**Searching crystals of three elements for a target density of states near the Fermi level**

Which of 10 crystals of three elements has a density of states near the Fermi level of 0.287 states/eV per atom, within 0.009 states/eV per atom? We calculate the density of states near the Fermi level candidate by candidate with r2SCAN in the unnamed code. The crystal structures stem from an earlier relaxation with rVV10.

We start from the mean atomic mass, which is known for all candidates:

```
candidate  structure  mean atomic mass (u)
VPtTe4          P2/m                126.07
SiSeBr2         C2/m                 66.72
NbWTe4            Cm                131.19
SiSI2           C2/m                 78.49
GePb4C3         P3m1                117.18
AlBAs2         P-3m1                 46.91
Si4GeC3         P3m1                 27.63
CuSnO2        P4/nmm                 53.56
CrPtS4          P2/m                 62.55
MoSnTe4         P3m1                120.84
```

Among crystals of three elements, a higher mean atomic mass mostly goes with a higher density of states near the Fermi level, according to earlier results. We use this to pick the next candidate.

1. For CrPtS4, the first candidate, we obtain a density of states near the Fermi level of 0.403 states/eV per atom.
2. Too high. Next comes Si4GeC3, with a lower mean atomic mass of 27.63 u. We obtain 0.183 states/eV per atom.
3. A straight line through the two latest results points to a mean atomic mass near 44.14 u. Of the candidates left, AlBAs2 (46.91 u) fits best. It gives 0.351 states/eV per atom.

After three runs, we stop the search. Judging from the results and the rule that guides the search, the wanted crystal has a mean atomic mass between 27.63 u and 46.91 u. No remaining candidate has a mean atomic mass in this interval. Of the computed crystals, AlBAs2 comes closest, with 0.351 states/eV per atom.